Among 11 chlorine-doped crystals, we look for a substitution energy of 4.546 eV within 0.200 eV, computing each candidate with r2SCAN in the unnamed plane-wave code. Earlier calculations give the change in volume per atom for every candidate, as the following table shows.

```
candidate	crystal structure	defect	change in volume (%)
ZrB2	P6/mmm	Cl-doped, cell of 24 atoms	7.223
Ni3Se4	C2/m	Cl-doped, cell of 28 atoms	0.410
MoN	P6_3mc	Cl-doped, cell of 32 atoms	3.007
Mg2ZnCdO4	P4/mmm	Cl-doped, cell of 32 atoms	5.992
ThGeTe	I4/mmm	Cl-doped, cell of 30 atoms	-0.798
Th3YP8	Pm	Cl-doped, cell of 24 atoms	1.174
CaCuO2	P4/mmm	Cl-doped, cell of 32 atoms	4.413
ZrTiO4	Pmc2_1	Cl-doped, cell of 24 atoms	-1.363
MgPt5P	P4/mmm	Cl-doped, cell of 28 atoms	1.584
GeSnO4	P2/c	Cl-doped, cell of 24 atoms	7.671
PdTe2	CdI2 type	Cl-doped, cell of 54 atoms	-0.125
```

For chlorine-doped crystals, earlier results link a larger change in volume per atom with a higher substitution energy in most cases. The next choice relies on this. We begin with Cl-doped Ni3Se4 and find -0.244 eV. To raise the result, we pick Cl-doped CaCuO2, whose change in volume per atom is larger at 4.413 %. The calculation gives 2.094 eV. Since the result is too low, we go to a larger change in volume per atom: Cl-doped ZrB2, at 7.223 %, gives 7.098 eV. Drawing a straight line through the last two results, we expect the target at a change in volume per atom of about 5.790 %. The nearest candidate left is Cl-doped Mg2ZnCdO4 (5.992 %), which yields 4.507 eV. That is within the tolerance, so the search has found its crystal.